# Density of NaRhO2 (R-3m) as a function of biaxial strain in the (0001) plane

The aim was to find the biaxial strain in the (0001) plane at which the density of NaRhO2 (R-3m) reached 6.178 g/cm³, within 0.009 g/cm³. This was answered with PET-MAD-S 1.6 calculations in UPET. Only the settings 0, +1, +2 and +3 % were available for the runs.

The run at +1 % came first and gave 6.113 g/cm³.

The result up to this point was too low, and stretching a crystal usually lowers its density. The search therefore went on with 0 %, which gave 6.173 g/cm³. That met the target of 6.178 g/cm³ within the tolerance, so the search stopped.